### A worked example: setting the density of AlAgO2 (R-3m) through the biaxial strain in the (10-10) plane

Here the aim is to adjust the biaxial strain in the (10-10) plane until the density of AlAgO2 (R-3m) comes within 0.010 g/cm³ of 6.223 g/cm³. Each run is a calculation with r2SCAN in the unnamed code. The available settings are limited to 0, +0.8, +1.6 and +2.4 %, and the answer must be sought among these.

We begin at 0 % and obtain 6.293 g/cm³. The value so far is too high. We know that stretching a crystal usually lowers its density, so the next setting to try is +1.6 %. It gives 6.143 g/cm³.

A straight line through the last two results reaches the target at about +0.75 %. The nearest available setting is +0.8 %, which gives 6.217 g/cm³. This lies within the tolerance, and we stop the search at this point.